Among 16 crystals of space group Fmm2 that contain phosphorus, the search is for a crystal with a density of 4.718 g/cm³, within 0.100 g/cm³, and the candidates are taken one by one and calculated with PBEsol using VASP 6.6.1.

Already known for each candidate is the mean atomic mass, which the following table lists.

| candidate | mean atomic mass (u) |
|---|---|
| AlIn3Sb2P2 | 84.61 |
| Cu5PdAs2P2 | 63.59 |
| Al3InSb2P2 | 62.65 |
| AlGaIn2As2P2 | 67.27 |
| Al2Ga2As3P | 56.14 |
| ScAl3Ga4P8 | 40.79 |
| Rb2Hf2Au2PN3 | 99.49 |
| Rb2Zr2Au2PN3 | 82.03 |
| Ca12BiSb3P2O3 | 55.48 |
| Al2GaIn5P8 | 59.10 |
| Ga2In2Sb3P | 95.67 |
| Rb2Ti2Au2PN3 | 73.36 |
| Cs2Zr2Au2PN3 | 91.52 |
| Rb2Ti2Ag2PN3 | 55.54 |
| K2Zr2Au2PN3 | 72.76 |
| Al2B2PN3 | 18.57 |

Previous results for crystals of space group Fmm2 that contain phosphorus suggest a common trend: where the mean atomic mass is higher, the density is mostly higher as well, and the search draws on this.

1. The search begins with Cs2Zr2Au2PN3, whose density comes out as 5.787 g/cm³.
2. With the value too high, the next choice is AlGaIn2As2P2, which has a lower mean atomic mass of 67.27 u and gives 4.657 g/cm³.

This crystal is therefore the one that was sought, and the search ends here.